Si3GeC2 (P3m1) and pressure: a step-by-step search for a wanted volume per atom

This search asks which pressure gives Si3GeC2 (P3m1) a volume per atom of 13.784 Å³, with a tolerance of 0.010 Å³. The answer comes from a series of calculations with rev-vdW-DF2 in VASP. Only 0, 0.5, 1 and 1.5 GPa are available as settings for the runs, and any answer must be chosen from among them.

We begin with a first run at 0 GPa, which gives 13.985 Å³.

With a value that is too high, we can use what physics tells us to pick the next setting. In this case pressure lowers the volume per atom, which points toward 1 GPa, and that setting gives 13.785 Å³. That result is close enough to the target, 13.784 Å³, and the search ends after two runs.